Locating a given transverse speed of sound among crystals that contain mercury

To identify which of 12 crystals that contain mercury had a transverse speed of sound of 1.75 km/s within 0.03 km/s, the candidates were calculated individually with LDA in SIESTA. Values of the volume per atom for each candidate were available from earlier calculations and are listed in the following table.

| candidate | structure | volume per atom (Å³) |
|---|---|---|
| AlCdAgHgTe4 | I-4 | 31.421 |
| Hg6TeS5 | P31m | 26.192 |
| MgHgS2 | R3m | 23.516 |
| ZnCd2Hg2Se5 | Imm2 | 26.689 |
| Hg3Te2Se | I-4m2 | 31.877 |
| Hg3SeS2 | P3m1 | 25.956 |
| MgHgS2 | P3m1 | 23.286 |
| HgS | wurtzite | 24.230 |
| HgCdSe2 | P4/mmm | 22.315 |
| CdHgS2 | P4/mmm | 19.628 |
| ZnCdHgS3 | P3m1 | 22.066 |
| CdHgSeS | Ima2 | 26.432 |

For crystals that contain mercury, previous results indicated that the volume per atom and the transverse speed of sound mostly moved in opposite directions, those with a larger volume per atom having a lower transverse speed of sound. This informed the selection.

1. The search began with HgCdSe2, which gave a transverse speed of sound of 1.93 km/s.
2. To lower the result, a candidate with a larger volume per atom was selected, namely HgS (24.230 Å³). It gave 1.46 km/s.
3. By a linear estimate from the two latest results, the target corresponds to a volume per atom of about 23.048 Å³. The closest remaining candidate, MgHgS2 (P3m1) at 23.286 Å³, yielded 1.63 km/s.

After three runs, the search was closed without a result. The rule that guided it, applied to the values already obtained, called for a volume per atom between 22.315 Å³ and 23.286 Å³. No candidate that remained untried fell within these bounds, and the nearest value found was 1.63 km/s, for MgHgS2 (P3m1).